**Searching sheets that contain tellurium for a chosen effective electron mass**

We looked among 15 sheets that contain tellurium for one whose effective electron mass came to 0.386 mₑ, within 0.020 mₑ, calculating one candidate after another with PBE+D3(BJ) in VASP 6.6.1. Previous calculations supplied the starting point, namely the minimum direct gap of each candidate, listed here.

| candidate | form | minimum direct gap (eV) |
|---|---|---|
| LaScTe3 | single layer | 1.198 |
| Sb4Te5Se | single layer | 0.863 |
| Bi2Sb4Te6Se3 | 2 layers | 0.503 |
| BiSb3Te6 | 3 layers | 0.305 |
| W3MoTeS7 | single layer | 1.713 |
| GaIn3Te2Se2 | single layer | 1.247 |
| Bi2Sb4Te3Se6 | single layer | 1.124 |
| GaIn5Te2Se4 | 2 layers | 0.902 |
| SnSb2Te2Se2 | single layer | 0.479 |
| VReTeS3 | single layer | 1.041 |
| BiSbTe3 | 3 layers | 0.342 |
| MoTe4Br | 2 layers | 0.899 |
| GaTlTeSe | single layer | 1.329 |
| WTeS | 3 layers | 1.532 |
| Hf3TeS5 | single layer | 1.381 |

For sheets that contain tellurium, earlier results suggested that a larger minimum direct gap usually meant a larger effective electron mass, so the search followed that lead. The first candidate was W3MoTeS7, with an effective electron mass of 0.489 mₑ. That was too high, so the next candidate had a smaller minimum direct gap: WTeS, with 1.532 eV. It gave 0.685 mₑ. The value for WTeS ended up further from the target, so the minimum direct gap evidently did not settle everything. The search proceeded. Since the value was above the target, LaScTe3 was tried next, with a smaller minimum direct gap of 1.198 eV. The result was 1.416 mₑ. The result for LaScTe3 moved away from the target, against the rule of thumb, so the minimum direct gap was not all that counted. The search went on. Since the value was above the target, BiSb3Te6 was tried next, with a smaller minimum direct gap of 0.305 eV. The result was 0.086 mₑ. Joining the last two results with a straight line suggested a minimum direct gap near 0.506 eV. Bi2Sb4Te6Se3, at 0.503 eV, was the nearest remaining choice and gave 0.088 mₑ. The value was too low, pointing to a larger minimum direct gap. The next candidate, MoTe4Br with 0.899 eV, gave 0.387 mₑ. This crystal met the target, and the search ended there.